The question here concerns TiN (rock salt): what strain along [001] under uniaxial stress brings its density to 5.59 g/cm³, give or take 0.01 g/cm³? Calculations with LDA, carried out in CP2K 2026.2, provide the answer. In answering it, we can draw only on calculations at -2, -1, 0, +1 and +2 %, the settings at which runs are possible.

We begin at 0 %, where the calculation yields 5.66 g/cm³. The result up to this point is too high. It is known that stretching a crystal usually lowers its density, so the setting has to be shifted accordingly, and with +1 % the calculation gives 5.62 g/cm³. Drawing a straight line through the two latest results, we expect the target near +1.8 %. We therefore run at +2 %, the closest setting available, and obtain 5.58 g/cm³. That is within the tolerance around the target of 5.59 g/cm³, which brings the search to an end.